The question is at which biaxial strain in the (11-20) plane the maximum zone-centre vibration frequency of MnSe (R-3m) reaches 175.44 cm⁻¹, within 0.80 cm⁻¹. Calculations with PBEsol in the unnamed plane-wave code answer it. The calculations cover only the settings -2, -1, 0, +1 and +2 %.

The first run, at +1 %, gives 171.78 cm⁻¹. This is too low. One run does not show which way to go. So a second run is made at +2 %. It gives 168.85 cm⁻¹. By a linear estimate from the last two runs, the target lies at about −0.2 %. The next run is at 0 %, the closest setting. It gives 175.00 cm⁻¹. This is within the tolerance. The search ends here.